Unnamed-code calculations with PBEsol guide the search. The target is a volume per atom of 13.23 Å³ for ScNi2 (cubic Laves), within 0.01 Å³. We vary the biaxial strain in the (001) plane. We can run the calculation only at -1, -0.5, 0, +0.5 and +1 %.

The search starts at -0.5 %, with a result of 13.11 Å³. Physics points the way here: stretching a crystal usually gives it more volume. With the value too low, we pick 0 %. The result is 13.17 Å³. We draw a straight line through the last two results. It hits the target near +0.50 %. We run at +0.5 %, the closest setting, and get 13.23 Å³. We are within the tolerance now, and the search stops after three runs.

Here are all the runs in order.

```
strain (%)	volume per atom (Å³)
-0.5	13.11
0	13.17
0.5	13.23
```